## Tuning the in-plane stress of MgCO3 (R-3c) through the biaxial strain in the (0001) plane

Using VASP with TPSS, runs at several settings were made to find the biaxial strain in the (0001) plane at which the in-plane stress of MgCO3 (R-3c) is −1.4 GPa, within 0.3 GPa. Only the settings -1, -0.5, +0.5 and +1 % were available for the runs.

The first run, at +1 %, gives 2.7 GPa. It is known that more stretching needs more tensile stress. As the current value was too high, this pointed towards −0.5 %, and that run returned −1.4 GPa. As this falls within the allowed deviation from −1.4 GPa, the search stopped here, having taken two runs in total.